Which of the crystals of space group I4/mmm has the wanted density

Here the question is which of 9 crystals of space group I4/mmm gives a density of 1.950 g/cm³. A deviation of 0.200 g/cm³ is allowed. The density is calculated candidate by candidate, using r2SCAN in VASP.

No calculation is needed for the mean atomic mass. It is known for every candidate, as listed.

```
candidate   mean atomic mass (u)
Li2PdI6                       98
Sr2ZnP2                       61
Y2InN3                        56
SiO2                          20
Mg6CdO7                       26
Co3Ni2Si10                    38
NaCuO                         34
KNa2BN2                       21
Nb3Pd4                       101
```

Earlier results cover crystals of space group I4/mmm. In them, the density is mostly higher where the mean atomic mass is higher. This helps decide which candidate to try.

The first calculation is for Mg6CdO7. It gives a density of 4.390 g/cm³. The result is above the target. A crystal with a lower mean atomic mass is needed. SiO2 has a mean atomic mass of 20 u, and it gives 1.908 g/cm³. The search ends here. This crystal is the one sought.